**A search of crystals of space group P4/mmm for a chosen formation energy**

Calculations with PBEsol in the unnamed plane-wave code are used, one candidate at a time, to find which of 11 crystals of space group P4/mmm reaches a formation energy of -1.00 eV/atom, allowing 0.09 eV/atom. The table below lists the mean nearest-neighbour distance for each candidate, taken from earlier calculations.

<table>
<tr><th>candidate</th><th>mean nearest-neighbour distance (Å)</th></tr>
<tr><td>Ca2ZrVO6</td><td>2.0725</td></tr>
<tr><td>MgPb3O4</td><td>2.2327</td></tr>
<tr><td>VWSi2Ge2</td><td>2.6142</td></tr>
<tr><td>Mg2ZnCdS4</td><td>2.6061</td></tr>
<tr><td>VAg3</td><td>2.7702</td></tr>
<tr><td>Cs2HgPBr6</td><td>2.8664</td></tr>
<tr><td>NbAl2Ru3</td><td>2.6185</td></tr>
<tr><td>Ba2MgCrO6</td><td>2.0557</td></tr>
<tr><td>InNi2Cu</td><td>2.5961</td></tr>
<tr><td>PdRuSi2</td><td>2.5511</td></tr>
<tr><td>SrCdO2</td><td>2.4426</td></tr>
</table>

Earlier results for crystals of space group P4/mmm show that those with a larger mean nearest-neighbour distance mostly have a higher formation energy, and this guides the choice of candidates. The search opens with Ca2ZrVO6, for which the result is -2.93 eV/atom. The value is too low, which points to a larger mean nearest-neighbour distance. The next choice, Mg2ZnCdS4 at 2.6061 Å, yields -1.00 eV/atom. This meets the target of -1.00 eV/atom within the tolerance, so this crystal is the match, after two runs.